Finding the pressure that gives CdBr2 (R-3m) a chosen density

For CdBr2 (R-3m), the density depends on the pressure. The search seeks a density of 5.380 g/cm³, within 0.030 g/cm³. The calculations use CP2K 2026.2 with PBE+D3(BJ). The possible settings are 0, 1, 2 and 4 GPa. Values between them were not calculated.

A first calculation at 0 GPa yields 5.141 g/cm³. The last result was too low. In general, pressure raises the density. This led to 2 GPa as the next setting, with a result of 5.543 g/cm³. A linear estimate from the last two runs puts the target near 1.2 GPa. The closest setting is 1 GPa, which gives 5.367 g/cm³. This is close enough to the target. The search took three runs in all.

All runs are given in the following table. They appear in the order in which they were made.

| pressure (GPa) | density (g/cm³) |
|---|---|
| 0 | 5.141 |
| 2 | 5.543 |
| 1 | 5.367 |